Finding a crystal with a given elastic constant C12 among crystals of the Cu3Au type

We want to find, among 13 crystals of the Cu3Au type, one with an elastic constant C12 of 236.0 GPa, give or take 8.0 GPa. Candidates are calculated one after another with r2SCAN in the unnamed code. The mean nearest-neighbour distance of each candidate is already known from earlier calculations and is listed below.

\begin{tabular}{lr}
\hline
candidate & mean nearest-neighbour distance (Å) \\
\hline
YIn3 & 3.26 \\
Rh3Mo & 2.71 \\
AlMo3 & 2.79 \\
LuMg3 & 3.25 \\
LuIn3 & 3.23 \\
Ti3Zn & 2.83 \\
LaIn3 & 3.37 \\
AgMo3 & 2.81 \\
VRu3 & 2.67 \\
Ti3Au & 2.87 \\
NbRh3 & 2.73 \\
YGa3 & 3.00 \\
ThPb3 & 3.46 \\
\hline
\end{tabular}

Earlier results for crystals of the Cu3Au type show that those with a larger mean nearest-neighbour distance mostly have a lower elastic constant C12, which guides the choice.

The search begins with LuIn3, giving 44.0 GPa. Since the value is too low, a crystal with a smaller mean nearest-neighbour distance comes next. That is VRu3, at 2.67 Å, and it yields 235.7 GPa. That makes this the crystal we were after, and the search is complete.